A target electronic permittivity among crystals of space group Pm

This exercise looks for an electronic permittivity of 3.787, within 0.200, among 8 crystals of space group Pm. Candidates are run one after the other with PBEsol in VASP.

For each candidate the band gap is already known from previous calculations, as shown below.

```
candidate	band gap (eV)
ZnBe2CdO4	1.418
Ga3InS4	1.699
Al4SeS3	1.661
Ba2SeSO6	3.690
Ga4SeS3	1.683
ZnBe3O4	3.630
In4SeS3	0.671
Hf2SiSnO8	2.743
```

Within crystals of space group Pm, earlier results show that the electronic permittivity is mostly lower when the band gap is larger. Candidates are chosen with this in mind.

The search begins with In4SeS3, which gives 11.395. This is too high, so the next candidate has a larger band gap: ZnBe3O4, with 3.630 eV. It gives 3.473. The result falls short of the target. We pick a crystal with a smaller band gap, Hf2SiSnO8 at 2.743 eV, and obtain 4.463. The earlier results narrow the wanted band gap to the range from 2.743 eV to 3.630 eV. None of the candidates not yet computed lies inside it, so the search stops here. The result closest to 3.787 was that of ZnBe3O4, 3.473.